## Finding the biaxial strain in its plane at which Bi2S3 (single layer) attains a chosen electron affinity

This section concerns the biaxial strain in its plane needed for the electron affinity of Bi2S3 (single layer) to reach 5.117 eV, within a tolerance of 0.030 eV. I ran r2SCAN calculations in GPAW 26.7.0 at successive settings. Calculations can be carried out only at the following settings: -2, -1, 0, +1 and +2 %.

The first run, at 0 %, gave 5.256 eV. The result is too high, but one point cannot show the direction of change, so I added a run at −1 %. This gave 5.111 eV. This is close enough to 5.117 eV to fall within the tolerance, so no further runs were needed.